### Finding the biaxial strain in the (0001) plane at which SrCeO3 (P3m1) has the desired density

This search concerns SrCeO3 (P3m1): which biaxial strain in the (0001) plane brings its density to 5.69 g/cm³, within 0.01 g/cm³? Each run is a calculation with CHGNet 0.3.0 in the chgnet package. Calculations are possible at 0, +0.8, +1.6 and +2.4 % and at no other settings.

Starting at +1.6 %, the result is 5.72 g/cm³. The value obtained is too high. Physically, stretching a crystal usually lowers its density. The search accordingly proceeds to +2.4 %, with a result of 5.69 g/cm³. This value meets the tolerance, and no further runs are needed.